**A wanted formation energy among crystals of space group P-6m2**

Task: among 13 crystals of space group P-6m2, find one with a formation energy of -0.438 eV/atom, within 0.060 eV/atom. The formation energy is calculated one candidate at a time with PBE in SIESTA.

For each candidate, earlier calculations have already given the volume per atom:

| candidate | volume per atom (Å³) |
|---|---|
| TiAlW | 16.019 |
| K2Be2BiAs | 26.054 |
| AlGaIn2Se6 | 25.924 |
| Ta2NbCN2 | 11.141 |
| Mn6PtIr | 11.818 |
| Mg3Te2Se | 25.626 |
| GaInN2 | 13.885 |
| Li2SeO | 14.263 |
| TiNb2N3 | 10.623 |
| Ta2Nb3N5 | 10.984 |
| Al7Cu | 15.815 |
| NiIr5 | 14.058 |
| TiTa2N3 | 10.606 |

Earlier results for crystals of space group P-6m2 show that a larger volume per atom mostly goes with a higher formation energy. This guides the choice. To begin, Mn6PtIr was calculated. It gives -0.159 eV/atom. Above target, so TiTa2N3 is chosen for its smaller volume per atom of 10.606 Å³. It yields -1.481 eV/atom. Linear estimate from the last two results: a volume per atom near 11.562 Å³. Of the remaining candidates, Ta2NbCN2, at 11.141 Å³, comes nearest. Result: -1.043 eV/atom. In total, three runs were made. Following the rule that guided the search, the results point to a volume per atom between 11.141 Å³ and 11.818 Å³. No untried candidate has a volume per atom there. The closest one was Mn6PtIr, at -0.159 eV/atom. This ends the search without a match.